Which of the crystals that contain tin reaches the wanted mean nearest-neighbour distance

Which of 9 crystals that contain tin has a mean nearest-neighbour distance of 2.562 Å, within 0.020 Å? The candidates were calculated one at a time with PET-OMAD-S in UPET 0.3.1 to answer this. The mean atomic mass, already known for each candidate, is listed in the following table.

| candidate | structure | mean atomic mass (u) |
|---|---|---|
| AlCu6Sn | Pmm2 | 65.9 |
| Ti2SnC | P6_3/mmc | 56.6 |
| AgSn | R-3m | 113.3 |
| ZrHfSnO6 | P3m1 | 53.8 |
| Sn4Se3S5 | R3m | 72.7 |
| LuPtSn | P-62m | 162.9 |
| Pt2Sn3 | P6_3/mmc | 149.3 |
| CsSnCl3 | cubic perovskite | 71.6 |
| Si2Ge9Sn | Cm | 69.0 |

The choice of candidates was guided by a trend seen earlier for crystals that contain tin: where the mean atomic mass is higher, the mean nearest-neighbour distance is mostly larger as well.

For ZrHfSnO6, the first candidate, the calculated mean nearest-neighbour distance is 2.180 Å. As the result falls short of the target, AgSn, with a higher mean atomic mass of 113.3 u, is calculated next and gives 2.920 Å. From a straight line through the last two results, the target should lie at a mean atomic mass of about 84.5 u. Among the remaining crystals, Sn4Se3S5, at 72.7 u, is closest and gives 2.610 Å. A linear estimate from the two latest results places the target near a mean atomic mass of 66.4 u, so AlCu6Sn, whose mean atomic mass of 65.9 u is the closest among those remaining, is next. It gives 2.557 Å. This crystal meets the target within the tolerance and ends the search.